For Si (diamond), the share of Si replaced by Ge that gives a density of 4.46 g/cm³ within 0.10 g/cm³ is determined with PBE, using CP2K. The available settings are limited to 0, 37.5, 62.5, 75 and 100 %.

The initial calculation is performed at 0 % and yields 2.29 g/cm³. 37.5 % was chosen next and gave 3.44 g/cm³. It was selected because the first run, made at an extreme setting, gave a value that was too low, which leaves only the settings on one side.

From a straight line through the two most recent results, the target is expected near 71 %. At 75 %, the closest available setting, 4.44 g/cm³ is obtained. The result is close enough to 4.46 g/cm³, so the search is ended. In total, three runs were made.